Among 10 crystals of space group R-3m, the search looks for a volume per atom of 26.13 Å³, allowing 0.60 Å³. Each candidate is calculated separately with r2SCAN in VASP.

The following table gives the mean atomic mass of each candidate, known before the search.

```
candidate  mean atomic mass (u)
Sr2TeSe                      95
Ta2W4Mo                     170
Cu2H3ClO3                    24
HfVN2                        64
Ta2Al3Co                     84
TiVC2                        31
PtGeO2                       75
HgSbSe2                     120
MgGeP2                       40
LiSn2As2                     79
```

Earlier results for crystals of space group R-3m show that those with a higher mean atomic mass mostly have a larger volume per atom. This guides the choice of candidates.

The calculation for Cu2H3ClO3 comes first and yields 10.50 Å³. This is too low, so the next candidate has a higher mean atomic mass: HgSbSe2, with 120 u. It gives 25.89 Å³. The crystal meets the criterion, so no further candidate is needed. Total: two runs.